Finding a target volume per atom within crystals that contain thallium

Among 10 crystals that contain thallium, I search for a volume per atom of 31.0 Å³ within 1.0 Å³, using PBE in VASP for one candidate after another. The table gives the known mean atomic mass of each candidate.

| candidate | structure | mean atomic mass (u) |
|---|---|---|
| TlB8 | P6/mmm | 32.3 |
| MgGaTl2C6N6 | Fm-3m | 41.2 |
| Tl2Se | P3m1 | 162.6 |
| TiTl2 | fluorite | 152.2 |
| BaTlH5 | P4/mmm | 49.5 |
| CsTl | wurtzite | 168.6 |
| NdTl2P3 | P-62m | 107.7 |
| BaTlN | P3m1 | 118.6 |
| Tl2Cl | cubic Laves | 148.1 |
| TlRe3 | Cu3Au type | 190.8 |

Earlier results for crystals that contain thallium show that those with a higher mean atomic mass mostly have a larger volume per atom. I used this to choose among the candidates. My first calculation is for MgGaTl2C6N6 and gives 20.8 Å³. That is too low, so I take a crystal with a higher mean atomic mass next: NdTl2P3, with 107.7 u. It gives 30.7 Å³. This is the crystal I was looking for.